The question addressed here is which pressure gives SrAl2Si2 (P-3m1) a lattice parameter c of 7.397 Å, with a tolerance of 0.010 Å. The answer is obtained from LAK calculations in VASP. The set of admissible settings is restricted to 0, 1.5, 3 and 6 GPa.

The search begins at 0 GPa, where the result is 7.469 Å. With the value too high, the relation that pressure usually shortens the lattice parameters determines the side on which to continue. The run at 1.5 GPa returns 7.401 Å. As this lies within the tolerance, the search terminates here.